## Locating a prescribed density among crystals of space group P-62m that contain nitrogen

Task: among 12 crystals of space group P-62m that contain nitrogen, find one with a density of 8.76 g/cm³ (tolerance 0.20 g/cm³). Method: PET-OMAD-S, in UPET 0.3.1, one candidate per run. Each candidate, with its mean atomic mass, which is already known:

```
candidate	mean atomic mass (u)
Ta4Ru2C3N3	83.7
Ta2WN3	98.0
NbN	53.5
TaNb2N3	68.1
NbAlWN3	57.6
Nb2VN3	46.5
ZrTa2N3	82.5
ZrHf2Ta3N6	89.6
ZrNb2N3	53.2
TaV5N6	43.3
Nb2RuN3	54.8
Nb2MoN3	54.0
```

For crystals of space group P-62m that contain nitrogen, earlier results indicate that mean atomic mass and density mostly rise together: a higher mean atomic mass usually means a higher density. The next candidate is picked on this basis. Starting with Ta4Ru2C3N3, the density comes out as 13.26 g/cm³. Too high. Next candidate, lower in mean atomic mass: ZrNb2N3 (53.2 u), with 8.15 g/cm³. A straight line through the last two results puts the target at a mean atomic mass of about 56.8 u. Nearest among those left: NbAlWN3 (57.6 u), which gives 9.01 g/cm³. The linear estimate for the mean atomic mass is about 56.3 u, and of the remaining candidates Nb2RuN3 comes nearest, with 54.8 u. It gives 8.89 g/cm³. The result matches the target 8.76 g/cm³, so this is the crystal looked for. The search stops after four runs.